This search concerned the biaxial strain in the (100) plane needed for IrSnO4 (Cmmm) to reach a density of 8.661 g/cm³, within 0.030 g/cm³. The density was calculated with PBE, using VASP. The calculations were restricted to the settings 0, +1, +2 and +3 %, and no other values were accessible.

The search began at 0 %, which gave 8.715 g/cm³. Because stretching a crystal usually lowers its density, and the value obtained so far was too high, the appropriate next setting was +2 %. It gave 8.433 g/cm³. Because the target was enclosed by the results at 0 % and +2 %, the next run was made in between, at +1 %, giving 8.572 g/cm³. Although the target of 8.661 g/cm³ fell between the results for the neighbouring settings 0 % and +1 %, both missed it by more than the tolerance. The best of them was 0 %, which gave 8.715 g/cm³. A linear estimate put the target at about +0.4 %.